## Adjustment of the volume per atom of TiSiO4 (P-3m1) by variation of the pressure

For TiSiO4 (P-3m1), the pressure is to be found at which the volume per atom comes to 18.83 Å³, with a tolerance of 0.06 Å³. The runs are done with rigid-ion Morse in LAMMPS. The runs are restricted to 0, 2, 4, 6 and 8 GPa.

The first run is made at 0 GPa, and 19.99 Å³ is obtained. It is known that pressure lowers the volume per atom. With the current value too high, the search was therefore moved to 2 GPa, which gave 19.64 Å³. About 6.6 GPa is obtained as a linear estimate from the last two runs. 6 GPa is the nearest setting available, and 19.01 Å³ is found there. From a straight line through the last two results, the target is expected near 7.1 GPa. The run is made at 8 GPa and gives 18.72 Å³. No available setting gives a result within the tolerance. The target of 18.83 Å³ lies between the results for the neighbouring settings 6 GPa and 8 GPa, but neither result is close enough. The closest is 8 GPa, with 18.72 Å³. A straight line between the two results reaches 18.83 Å³ at about 7.2 GPa.